Task: find the strain along [1-100] under uniaxial stress at which TiB2 (P6/mmm) has a mean nearest-neighbour distance of 1.925 Å ± 0.002 Å, using PET-MAD-S 1.6 in UPET 0.3.1. The available settings are -2.4, -1.2, 0, +1.2 and +2.4 %, and no others.

The run at 0 % comes first and returns 1.959 Å. The current result is too high. Because stretching a crystal usually moves its atoms apart, the step goes to -2.4 %. It gives 1.924 Å. That meets the target 1.925 Å within the tolerance. Search complete after two runs.